## On the pressure needed for a given change in volume per atom in MnNiSb (half-Heusler)

At which pressure does the change in volume per atom of MnNiSb (half-Heusler) reach -5.455 %, within 0.500 %? Calculations with SevenNet-0 in SevenNet 0.13.0 answer this. Runs could be performed at 5, 10, 15 and 20 GPa and at no other settings.

At 10 GPa, the first run yields -9.752 %. This is too low, and one run does not show which way to go, so a second run is made at 5 GPa. It gives -5.463 %. The result falls within the tolerance, which concluded the search.